**GaAlN2 (P3m1): adjusting biaxial strain in the (0001) plane to reach a chosen mean nearest-neighbour distance**

We look for the biaxial strain in the (0001) plane that gives GaAlN2 (P3m1) a mean nearest-neighbour distance of 1.9207 Å, to within 0.0008 Å, using PET-MAD-S 1.6+D3(BJ) in UPET 0.3.1. The setup allows runs at 0, +0.8, +1.6 and +2.4 % and at no other settings.

We begin with 0 %, which yields 1.9040 Å. So far the value is too low, and stretching a crystal usually moves its atoms apart. This points to +1.6 % as the next setting. It gives 1.9151 Å.

The linear estimate from the last two runs points to +2.41 %. We run at +2.4 %, the closest setting we have, and get 1.9206 Å. The value is close enough to 1.9207 Å, so the search closes after three runs.

The following table collects the runs above in chronological order.

| strain (%) | mean nearest-neighbour distance (Å) |
|---|---|
| 0 | 1.9040 |
| 1.6 | 1.9151 |
| 2.4 | 1.9206 |